At what strain along [0001] under uniaxial stress does the transverse strain of Ti (P6/mmm) reach 0.104 %, within 0.020 %? This is determined by calculations with HSEsol in the unnamed plane-wave code. The available settings are limited to -1.5, -0.75, +0.75 and +1.5 %, and no runs can be made at other values.

The initial run at +1.5 % gives a value of −0.264 %. As a crystal that is stretched in one direction usually shrinks across it, and the present result is too low, the setting +0.75 % lies on the appropriate side. Its run gives −0.129 %. From a straight line through the last two points, about −0.54 % is expected to meet the target. The nearest setting is −0.75 %, and it gives 0.118 %. This agrees with the target of 0.104 % within the tolerance. The search stops.